Calculations with PBEsol in GPAW 26.7.0 were run for W3Si4Ge2 (C2/m) to find the thickness of a film with (001) faces giving a work function of 4.166 eV, within 0.002 eV. The available settings were 4.5, 9, 13.5 and 18 Å, and no runs were made at other values.

Starting at 18 Å, the calculation returned 4.161 eV. The opening run sat at one end of the range of settings, and its result was too low. That left settings on one side only, and the run at 13.5 Å that followed gave 4.165 eV. This met the requirement, and no further runs were made.